This search goes through 11 crystals of space group Cm for a bulk modulus of 133 GPa, within 3 GPa. MACE-MPA-0 calculations in MACE treat one candidate at a time. The table lists the mean nearest-neighbour distance of each candidate, taken from earlier calculations.

```
candidate,mean nearest-neighbour distance (Å)
Al2GaSb2As,2.5529
Al6AsP5,2.3221
Sc3Al2GaN6,1.9674
Zr2Hf4P5C,2.4832
YAl3PN3,1.9856
Ga3Sn,2.5983
Ge13C3,2.1725
Mg2ZnCd3O6,2.0523
AlGa2In2Sb2As3,2.5619
AlGa7As7P,2.4575
Mg3Zn2CuO6,1.9844
```

In earlier results for crystals of space group Cm, mean nearest-neighbour distance and bulk modulus mostly move in opposite directions. A candidate with a larger mean nearest-neighbour distance is therefore expected to have a lower bulk modulus.

Starting with Ge13C3 gives 89 GPa.

That is too low, so the next candidate has a smaller mean nearest-neighbour distance: Sc3Al2GaN6, at 1.9674 Å. It gives 142 GPa.

A straight line through the last two results puts the target at a mean nearest-neighbour distance of about 2.0022 Å. YAl3PN3 comes nearest among those left, at 1.9856 Å, and gives 134 GPa.

The result lies within the tolerance, so this is the crystal being sought.